### Searching crystals of space group R-3m that contain selenium for a given lattice parameter a

Target: a lattice parameter a of 3.826 Å, within 0.020 Å. Candidates: 8 crystals of space group R-3m that contain selenium. Method: PBEsol+D3 in SIESTA, one calculation at a time.

The table gives the mean atomic mass, known for all candidates.

```
candidate,mean atomic mass (u)
LiInSe2,69.93
SrMgSe2,67.47
Bi2Te2Se,150.43
ZnBi2Se4,114.17
As2Te2Se,96.80
AlAgSe2,73.20
AlCuSe2,62.12
P2Te2Se,79.22
```

The choice rests on earlier results for crystals of space group R-3m that contain selenium. In these, the mean atomic mass and the lattice parameter a mostly rise together.

1. The search begins with ZnBi2Se4, whose lattice parameter a is 4.046 Å.
2. The last result is too high. So a crystal with a lower mean atomic mass is next: P2Te2Se, with 79.22 u. It gives 3.817 Å.

This is the crystal that was sought.